### Finding the biaxial strain in the (001) plane that gives YSc2InN4 (P4/mmm) its target volume per atom

We want the biaxial strain in the (001) plane at which the volume per atom of YSc2InN4 (P4/mmm) comes to 12.343 Å³, give or take 0.030 Å³, and we are finding it with LDA in SIESTA. We can carry out the calculations at -1, 0, +1 and +2 %, and at no other settings.

Starting from 0 %, we get 12.181 Å³. Our current value is too low, and stretching a crystal usually gives it more volume. That tells us which side to search, so the next setting was +2 %, giving 12.529 Å³. A linear estimate from the last two runs points to about +0.9 %. The nearest available setting is +1 %, and it gives 12.353 Å³. This is close enough to the target of 12.343 Å³, and we stop after three runs.